Choosing among crystals of space group P6/mmm to match a set density

We want to find, among 11 crystals of space group P6/mmm, one with a density of 4.29 g/cm³, give or take 0.20 g/cm³. Candidates are calculated one after another with PBE in the unnamed code. The mean atomic mass of all candidates is already available, as shown in the following table.

| candidate | mean atomic mass (u) |
|---|---|
| Zn2SbO3 | 50 |
| Ge2F3 | 40 |
| MgSe3 | 65 |
| Hf4Te | 168 |
| Zn2GaO2 | 46 |
| BeGa2 | 49 |
| YN | 51 |
| AgAs2 | 86 |
| Ca2B5 | 19 |
| Hf2Ti | 135 |
| Cs4Ti | 116 |

Previous results for crystals of space group P6/mmm point to a trend: a higher mean atomic mass mostly comes with a higher density. The search follows this trend. For BeGa2, the first candidate, the calculated density is 5.29 g/cm³. This is above the target, so we move to a crystal with a lower mean atomic mass, namely Ge2F3 (40 u), which gives 3.25 g/cm³. The last two results, taken on a straight line, reach the target at a mean atomic mass of approximately 45 u. The candidate closest to this value is Zn2GaO2 (46 u), for which the result is 4.26 g/cm³. That makes this the crystal we were after, and the search is complete.